We searched among 13 crystals of space group Cmcm for one with a volume per atom of 14.33 Å³, within 0.40 Å³, calculating the volume per atom with PBE+U in VASP for one candidate at a time.

For all candidates, the mean atomic mass is available in advance and is summarized below.

```
candidate	mean atomic mass (u)
GdFe2BC	58.35
SrVGe2O7	35.98
InFeF5	37.95
NaVCoO4	28.12
Li2EuNb2O7	38.64
CsVTlO3	72.70
CrCu2OF4	33.88
GdCo2SiC	63.04
Rb2EuIn7	112.66
VNiCuO4	33.88
EuCo3Ni2P3	59.90
EuReC2	90.55
Zr2FeO5	39.79
```

For crystals of space group Cmcm, a higher mean atomic mass has mostly been found alongside a larger volume per atom in earlier results, which informed the order in which candidates were examined.

For the first candidate, VNiCuO4, we obtain a volume per atom of 11.20 Å³. This is below the target, so we turned to a crystal with a higher mean atomic mass, namely Zr2FeO5 (39.79 u), which gives 14.06 Å³. The crystal thus meets the target of 14.33 Å³ within the tolerance and is the one the search was aimed at.